**Finding the share of Na replaced by Li that gives Na (hcp) the wanted lattice parameter a**

To find out at which share of Na replaced by Li the lattice parameter a of Na (hcp) equals 3.215 Å within 0.030 Å, a series of PET-OMAD-S runs was made in UPET. We only have calculations at 0, 33.3, 83.3 and 100 %, so those are the settings to choose from.

At 0 %, the first result is 3.725 Å. An extreme setting was tried first. The value there is too high. Only one direction is left open. Setting 83.3 % is run next. It yields 3.208 Å. That result is within the tolerance, which ends the search.